Screening crystals of space group P4/nmm by minimum direct gap

The search covers 8 crystals of space group P4/nmm. The goal is a minimum direct gap of 0.53 eV, within 0.09 eV. Each candidate is calculated in turn with TPSS in VASP 6.6.1.

Earlier calculations give the mean nearest-neighbour distance for each candidate. They are listed below.

```
candidate  mean nearest-neighbour distance (Å)
KLaTiO4                                  2.134
CsLiTe                                   3.208
WO3                                      1.845
GaAlN2                                   2.039
SrZnNF                                   2.296
SrZnPF                                   2.485
ScAlN2                                   2.018
KLiTe                                    3.103
```

In crystals of space group P4/nmm, mean nearest-neighbour distance and minimum direct gap mostly rise together, according to earlier results. So a larger mean nearest-neighbour distance points to a larger minimum direct gap. This guides the choice.

First comes CsLiTe, with a minimum direct gap of 2.63 eV. That is too high. The next candidate has a smaller mean nearest-neighbour distance. It is GaAlN2, at 2.039 Å, and it gives 2.32 eV. The result is above the target, so a crystal with a smaller mean nearest-neighbour distance comes next. This is WO3, with 1.845 Å. Its result is 0.51 eV. This is the crystal that was sought. The search ends.